The task is to pick, from 12 crystals that contain sulfur, one with a band gap of 1.5 eV, allowing 0.1 eV either way. The band gap of each candidate is calculated with WC in GPAW, one at a time. Keep in mind that a different method, r2SCAN, was used to relax the crystal structures before these calculations were done.

We do not need to calculate the mean atomic mass, because it is already known for all candidates, and the table lists it.

<table>
<tr><th>candidate</th><th>mean atomic mass (u)</th></tr>
<tr><td>TiPbS3 (cubic perovskite)</td><td>70.25</td></tr>
<tr><td>Ba2Na2CS (P-6m2)</td><td>60.79</td></tr>
<tr><td>AlGaCdS4 (I-4)</td><td>48.19</td></tr>
<tr><td>In2TeS (Fmmm)</td><td>97.32</td></tr>
<tr><td>Al2Se2S (Imm2)</td><td>48.79</td></tr>
<tr><td>Cu2HgGeS4 (I-42m)</td><td>66.07</td></tr>
<tr><td>TiSnS4 (I-4)</td><td>49.14</td></tr>
<tr><td>CdAgAsS3 (Cc)</td><td>65.23</td></tr>
<tr><td>GeS (rock salt)</td><td>52.34</td></tr>
<tr><td>Mg5PbSe3S3 (Cm)</td><td>55.15</td></tr>
<tr><td>CdAg2HgAs2S6 (P1)</td><td>72.58</td></tr>
<tr><td>Mg5Cd6HgTe6S6 (P31m)</td><td>81.44</td></tr>
</table>

To choose among the candidates, we relied on a trend seen in earlier results for crystals that contain sulfur: a higher mean atomic mass mostly goes with a smaller band gap.

We start with Cu2HgGeS4. Its band gap is 0.0 eV. That lies below the target, so we move to AlGaCdS4, which has a lower mean atomic mass of 48.19 u. The calculation gives 2.3 eV. A linear estimate from the last two results points to a mean atomic mass of roughly 54.41 u. Among the crystals not yet calculated, Mg5PbSe3S3 is nearest at 55.15 u, and we obtain 2.0 eV. The last two results define a straight line, which meets the target at a mean atomic mass of about 66.75 u. Of the remaining candidates, CdAgAsS3 with 65.23 u is nearest to this, and it gives 1.5 eV. This is the crystal we were looking for, so the search ends here after four runs.